**Finding the biaxial strain in the (11-20) plane that gives Al3P2N (P3m1) a target in-plane stress**

I wanted to find the biaxial strain in the (11-20) plane at which Al3P2N (P3m1) has an in-plane stress of 3.474 GPa, give or take 0.300 GPa, and used PBEsol+D3(BJ) in SIESTA 5.4.2 to get there. Runs are only possible at -1.6, -0.8, +0.8 and +1.6 %, so I'll stick to those.

At -0.8 % the first calculation gives -1.764 GPa.

The current value is too low. I went to +1.6 % because more stretching needs more tensile stress, and that run returned 3.350 GPa.

Since this is within the tolerance, I ended the search here.